We want to find, among 15 crystals of space group Pm, a crystal with a shear modulus of 96.21 GPa, allowing 4.00 GPa either way. The shear modulus is calculated one candidate after another with SevenNet-l3i5 in SevenNet.

From earlier calculations we have the volume per atom for each candidate. These values are shown below.

```
candidate    volume per atom (Å³)
Mg3Al2Si3N8                10.846
Cr3FeCoMoB4                 9.294
Zn3AlGaO6                  11.233
CoRu                       12.376
Co3CuAg2Ir6                13.814
CoNiCuGe2                  13.001
TiV3Pd4Si4                 14.341
NiPt4WMoSi5                14.848
Zr2Hf4C3N3                 12.348
Ti2NiPt3Si2                15.272
Mg2ZnCdO4                  13.394
Ta2W3C2N3                  10.672
Zn6WMoN8                   12.571
NiIr3Si3Ge                 14.295
ZrHf2SnO8                  12.041
```

For crystals of space group Pm, earlier results indicate that volume per atom and shear modulus mostly run against each other. A larger volume per atom tends to mean a smaller value of shear modulus, and we let this steer the search.

We start with Cr3FeCoMoB4, for which the calculation gives 127.86 GPa.

We are above the target and therefore move to a larger volume per atom. For Mg3Al2Si3N8, at 10.846 Å³, we find 93.57 GPa.

This is the crystal we were looking for, and it took two runs to find it.